Calculations with SevenNet-0+D3(BJ) in SevenNet, performed for one candidate at a time, were used to find which of 10 phosphorus-doped crystals has a change in volume per atom of -1.9 %, within 0.2 %.

The distance to the site's neighbours of each candidate, known from earlier calculations, is listed in the following table.

```
candidate    crystal structure                     defect  mean distance to neighbours (Å)
MgZn3O4                   P3m1  P-doped, cell of 32 atoms                            2.237
Mo2Se3S                   P3m1  P-doped, cell of 24 atoms                            2.424
ZnCdSiO4            I2_12_12_1  P-doped, cell of 28 atoms                            2.219
Sb4Te3Se3                  P-1  P-doped, cell of 30 atoms                            2.666
LiNbO2                P6_3/mmc  P-doped, cell of 32 atoms                            2.279
Sn2SeS3                 Pmc2_1  P-doped, cell of 24 atoms                            2.598
InSe                       R3m  P-doped, cell of 28 atoms                            2.529
GaIn3Te2Se2               P3m1  P-doped, cell of 32 atoms                            2.430
WMo3SeS7                  P3m1  P-doped, cell of 48 atoms                            2.438
SiSn                  wurtzite  P-doped, cell of 36 atoms                            2.614
```

The choice of the next candidate was based on earlier results for phosphorus-doped crystals, in which a larger distance to the site's neighbours mostly accompanies a smaller change in volume per atom.

1. With P-doped LiNbO2 as the first candidate, the change in volume per atom is 1.4 %.
2. Being too high, the value calls for a larger distance to the site's neighbours. For P-doped InSe, with 2.529 Å, the result is -0.6 %.
3. With the value above the target, we turned to P-doped SiSn, whose distance to the site's neighbours is larger at 2.614 Å, giving 0.1 %.
4. This step, to P-doped SiSn, went against the rule of thumb, indicating that the distance to the site's neighbours alone does not decide. The search was continued. Next, P-doped Sb4Te3Se3 was chosen for its larger distance to the site's neighbours of 2.666 Å, since the previous value was too high. It yields -2.0 %.

Since its value matches the target of -1.9 % within the tolerance, this crystal is the one that was looked for.